The question is which of 11 crystals of space group I4/mcm reaches a minimum direct gap of 3.5 eV, with a tolerance of 0.2 eV. Candidates are calculated individually with LAK in VASP 6.6.1. Before the present calculations, each structure was relaxed with r2SCAN.

Each candidate's mean atomic mass is known beforehand and is given in the table below.

| candidate | mean atomic mass (u) |
|---|---|
| Tl3SeO4F | 86.1 |
| K3SeO4F | 31.0 |
| Na3SeO4F | 25.7 |
| SrTiO3 | 36.7 |
| SrHfO3 | 62.8 |
| HfPbO3 | 86.7 |
| InSe | 96.9 |
| TlAgI2 | 141.5 |
| TlPbBr3 | 130.3 |
| GaInTe2 | 109.9 |
| CuAgI2 | 106.3 |

The candidates are crystals of space group I4/mcm. For such crystals of space group I4/mcm, earlier results link a higher mean atomic mass with a smaller minimum direct gap in most cases. The choice relies on this link.

Starting with SrHfO3, the result is 4.9 eV. The value exceeds the target, so the search moves to a higher mean atomic mass. InSe, at 96.9 u, gives 0.5 eV. On a linear estimate, the target corresponds to a mean atomic mass of about 73.7 u. Among the candidates not yet tried, Tl3SeO4F is closest with 86.1 u. Its result is 3.5 eV. With this result the target of 3.5 eV is met, and the search stops after three runs.